Data for Li4SiSnP4 (Amm2): mean nearest-neighbour distance against pressure

Sought: the pressure that gives Li4SiSnP4 (Amm2) a mean nearest-neighbour distance of 2.298 Å, within 0.006 Å. All runs were made with PBE in CP2K. No settings other than 0, 3, 6 and 12 GPa were considered in the calculations.

The search is started at 0 GPa, where 2.418 Å is obtained.

The next run used 3 GPa, which gave 2.380 Å. This setting was chosen on the side indicated by physics, since pressure usually brings the atoms closer together and the preceding value was too high.

By a linear estimate from the last two runs, the target lies at about 9.5 GPa. The run is made at the nearest available setting, 12 GPa, and gives 2.296 Å.

This value lies within the tolerance, so the search was concluded after three runs.